Which of the crystals of space group P4/mmm has the wanted elastic constant C44

The aim is an elastic constant C44 of 115 GPa, within 7 GPa, among 13 crystals of space group P4/mmm. Each candidate gets its own PBEsol calculation in VASP.

From earlier runs, the volume per atom of each candidate is as follows.

| candidate | volume per atom (Å³) |
|---|---|
| Ba3ZrHf2O9 | 14.380 |
| YMgNO | 12.504 |
| Cs3I2Br | 43.361 |
| Pb4Te3Se | 32.254 |
| WMoSi2Ge2 | 14.096 |
| Cd2SeS | 21.084 |
| TiAlCo2 | 11.969 |
| Hf3Pd5 | 16.745 |
| MgZr2As3Cl | 21.590 |
| HfZn2Ga | 15.728 |
| Co2IrMo | 12.268 |
| BaZrAl2O6 | 10.458 |
| ZrTaGe2 | 18.564 |

Previous data on crystals of space group P4/mmm link a larger volume per atom to a lower elastic constant C44 in most cases, and that steers which candidate comes next.

HfZn2Ga is calculated first and gives 82 GPa. Since this falls short, a candidate with a smaller volume per atom is chosen: BaZrAl2O6 (10.458 Å³), which returns 146 GPa. The linear estimate from the last two results is a volume per atom of about 13.011 Å³. Of the crystals left, YMgNO, at 12.504 Å³, is nearest, and it gives 120 GPa. Found it. This crystal meets the tolerance after three runs.